Goal: a volume per atom of 18.774 Å³ for WS2 (P6_3/mmc), within 0.070 Å³, by adjusting the biaxial strain in the (0001) plane. All runs use PBE+D3(BJ) in GPAW. Runs are possible at 0, +1.5, +3 and +4.5 %, and at no settings outside this list.

The first run, at 0 %, gives 17.399 Å³.

The value so far is too low. Since stretching a crystal usually gives it more volume, I moved to +1.5 %, which gave 17.838 Å³.

Drawing a straight line through the last two points, I expect the target at about +4.7 %. The run at +4.5 %, the nearest setting, gives 18.737 Å³.

The search is complete after three runs, as the result falls within the tolerance.